At which strain along a shortest lattice vector under uniaxial stress does the band gap of BiTeCl (single layer) come to 2.003 eV, within 0.006 eV? Calculations with SCAN, performed in VASP 6.6.1, are used to answer this. Calculations are available only at the following settings: -1.6, -0.8, 0, +0.8 and +1.6 %.

The first run, at -0.8 %, gives 2.015 eV. Since the result exceeds the target and the direction is not yet known, a further run is made at -1.6 %, giving 2.024 eV. The linear estimate based on the last two runs is approximately +0.27 %. The closest setting that can be used is 0 %, and it yields 1.999 eV. This satisfies the tolerance, and the search is concluded.